### Minimum direct gap of K2S (antifluorite) as a function of pressure

This part of the data set records a search for the pressure that brings the minimum direct gap of K2S (antifluorite) to 2.814 eV, to within 0.060 eV, using calculations with PBE+D3 in SIESTA 5.4.2. Calculations in this data set can be run only at 0, 2, 4, 6 and 8 GPa, and no intermediate settings are available.

The search begins at 4 GPa, where the result is 3.247 eV. The value is above the target. Since one run alone does not tell in which direction to go, a second one follows at 2 GPa, giving 2.993 eV. According to a linear estimate based on the last two runs, the target is reached at about 0.6 GPa. The nearest available setting is 0 GPa, where the result is 2.677 eV. No available setting gives a result within the tolerance of the target. The two neighbouring settings 0 GPa and 2 GPa bracket 2.814 eV, and the closer of them, 0 GPa, gives 2.677 eV. A straight line between their results would reach the target at about 0.9 GPa.